The task is to find the share of Sn replaced by C at which Si3Sn5 (Cm) has a lattice parameter a of 15.90 Å, within 0.05 Å. Calculations with PET-MAD-S 1.6 in UPET provide the answer. Only the settings 0, 5, 10 and 20 % are available for runs.

You start at 10 % and obtain 15.65 Å. Too low, and with only one point you cannot tell the direction. The next run, at 20 %, gives 15.20 Å. Drawing a straight line through the last two results puts the target near 4.4 %. The run at 5 %, the nearest setting, gives 15.92 Å. With this result the search is complete.